Tuning the density of Li5BiO (F-43m) through the pressure

We search for the pressure that gives Li5BiO (F-43m) a density of 4.14 g/cm³ within 0.04 g/cm³. The density is calculated with PBEsol in VASP. Only the settings 0, 2, 4 and 8 GPa are available for calculation.

Run 1 is at 0 GPa and gives 3.61 g/cm³.

The last result was too low. The relevant physical fact is that pressure raises the density. Accordingly, 4 GPa was chosen next. This run gave 4.12 g/cm³. The deviation from 4.14 g/cm³ is within the tolerance. In total, the search took two runs.